There are 12 crystals that contain selenium to choose from. The aim is a band gap of 0.80 eV, within 0.02 eV. Candidates are calculated one after the other with r2SCAN+D4 in VASP 6.6.1. A prior relaxation with PBE+D3(BJ) provided the crystal structures.

For every candidate, the mean atomic mass is already known. The table lists it.

```
candidate     structure  mean atomic mass (u)
Bi5SbTe5Se4          Cm                141.37
TeSe                 C2                103.29
GaSe                R3m                 74.35
GaIn3TeSe3         P3m1                 97.34
Bi2Sb2Te3Se3         Cm                128.12
Bi2Sb2Te3Se3         Pm                128.12
Ga2TeSe             R3m                 86.50
GaInSe2          Pmn2_1                 85.62
AuBiSeS             R3m                129.25
Ga2TeSe            P3m1                 86.50
In4Se3S              Cm                 91.03
Sb4SeS5              Cm                 72.63
```

For crystals that contain selenium, earlier results indicate that the mean atomic mass and the band gap tend to move in opposite directions. This informs which candidate to try.

We begin with GaSe. The result is 1.24 eV.

This is too high. The next candidate should have a higher mean atomic mass. We take GaIn3TeSe3, with a mean atomic mass of 97.34 u. It gives 0.47 eV.

Too low. We move to a lower mean atomic mass and select GaInSe2, with 85.62 u. There the value is 0.89 eV.

The value is too high. A higher mean atomic mass is called for, so In4Se3S comes next (91.03 u). The result is 0.80 eV.

The search is complete after four runs. This is the crystal sought.